### Pressure needed for a given lattice parameter a in Zr3TiO8 (I4/mmm)

Goal: find the pressure at which the lattice parameter a of Zr3TiO8 (I4/mmm) reaches 5.046 Å, within 0.002 Å. Calculations with rigid-ion Morse in LAMMPS. The available settings are 0, 2, 4 and 6 GPa, and no others can be run.

Run 1: 0 GPa, result 5.059 Å. Current result: too high. Because pressure usually shortens the lattice parameters, 4 GPa is the setting to try next. The run gives 5.036 Å.

A straight line through the last two runs reaches the target near 2.3 GPa. Nearest available setting 2 GPa gives 5.047 Å. This is within tolerance of the target, so the search ends.

Below is each run from this entry, listed in the order it was made.

```
pressure (GPa)  a (Å)
0               5.059
4               5.036
2               5.047
```